### A survey of crystals that contain selenium in search of a wanted minimum direct gap

We want to find, among 10 crystals that contain selenium, one whose minimum direct gap is 1.0 eV to within 0.1 eV. Each candidate is calculated in turn with MS2 in VASP 6.6.1. The crystal structures had been relaxed beforehand with r2SCAN. We already know the mean atomic mass of every candidate, as the table below shows.

| candidate | structure | mean atomic mass (u) |
|---|---|---|
| Mg4Te3Se | P-4m2 | 69.87 |
| La2Mn2Se2O3 | I4/mmm | 65.96 |
| CdSe | zinc blende | 95.69 |
| ZnCd6Te6Se | Cm | 113.17 |
| Zn2SeS | P3m1 | 60.45 |
| Cd6HgTe6Se | Cm | 122.83 |
| Zn3Te2Se | Imm2 | 88.39 |
| InAgSe2 | I-42d | 95.16 |
| NbCu3Se2S2 | Cmm2 | 63.20 |
| Pb5Te2Se3 | R-3m | 152.81 |

Earlier results for crystals that contain selenium show that those with a higher mean atomic mass mostly have a smaller minimum direct gap. This guides the choice of the next candidate.

We begin with La2Mn2Se2O3, which gives 1.3 eV. Being above the target, this points to a higher mean atomic mass, so we try Mg4Te3Se at 69.87 u. It yields 2.8 eV. Contrary to the rule of thumb, Mg4Te3Se takes us further from the target. The mean atomic mass alone does not decide the outcome. Since the result is too high, we move to Pb5Te2Se3, whose mean atomic mass of 152.81 u is higher. Its result is 0.6 eV. Being below the target, this points to a lower mean atomic mass, so we try Cd6HgTe6Se at 122.83 u. It yields 0.6 eV. The result is too low. Following the rule of thumb, we pick ZnCd6Te6Se, which has a lower mean atomic mass of 113.17 u, and obtain 0.9 eV. This is the crystal that was sought, so the search ends here.